# WS2 (P6_3/mmc): finding the uniaxial strain along x that gives a chosen shortest interatomic distance

We seek the uniaxial strain along x at which the shortest interatomic distance of WS2 (P6_3/mmc) comes to 2.404 Å, within 0.001 Å. Each run is a calculation with PBE+D3(BJ) in the unnamed plane-wave code. The available runs are limited to -3, -2.4, -1.8, -1.2, -0.6 and 0 %.

The first run, at −1.8 %, gives 2.398 Å.

The current value is too low. Since stretching a crystal usually moves its atoms apart, the setting should move accordingly. The next run uses −0.6 %. Its value is 2.404 Å.

With this result the target is met within the tolerance. In total the search took two runs.